Which share of Ga replaced by Al gives Ga4AsP3 (Cm) the right lattice parameter c

At which share of Ga replaced by Al does Ga4AsP3 (Cm) reach a lattice parameter c of 6.749 Å, within 0.001 Å? We answer that by running r2SCAN calculations in the unnamed code. The runs are limited to 0, 25, 50, 75 and 100 %, with nothing in between.

First try: 0 %, which gives 6.741 Å. Here the first run already used the outermost setting and landed too low. With only one side left to try, we take 50 %, and the result is 6.755 Å.

The linear estimate from the last two runs puts the target at about 29 %. At 25 %, the nearest option, we get 6.749 Å. This result meets the target within the tolerance, and with three runs made, we're finished.

The table below lists every run described so far, in the order it was made.

\begin{tabular}{lr}
\hline
share replaced (\%) & c (Å) \\
\hline
0 & 6.741 \\
50 & 6.755 \\
25 & 6.749 \\
\hline
\end{tabular}